The aim is to find the pressure at which the c-axis product of resistivity and mean free path of CaCuO2 (P4/mmm) equals 391.929 ×10⁻¹⁶ Ω m² to within 20.000 ×10⁻¹⁶ Ω m². Calculations were performed with PBEsol in the unnamed plane-wave code. Calculations are available only at 0, 5, 10 and 20 GPa.

At 10 GPa, the first calculation yields 570.380 ×10⁻¹⁶ Ω m². This is above the target. A single run does not show which direction to take, so a second run was made at 20 GPa, giving 401.370 ×10⁻¹⁶ Ω m². The result agrees with the target of 391.929 ×10⁻¹⁶ Ω m² within the tolerance, so no further runs were made.